Target band gap of B3AsO6 (C2) by varying the strain along [001] under uniaxial stress

Question: which strain along [001] under uniaxial stress gives B3AsO6 (C2) a band gap of 4.334 eV, to within 0.010 eV? Runs with GPAW at the PBEsol level settle it. The possible settings are 0, +1, +2 and +3 %, and no others.

The first run, at 0 %, gives 4.604 eV.

With the first run at an extreme setting and its value too high, the search can only continue to one side. +1 % gives 4.525 eV.

From a straight line through the last two runs, the estimate is +3.4 %. The run at +3 %, nearest to it, gives 4.334 eV.

That matches 4.334 eV within tolerance, so the search stops here, after three runs.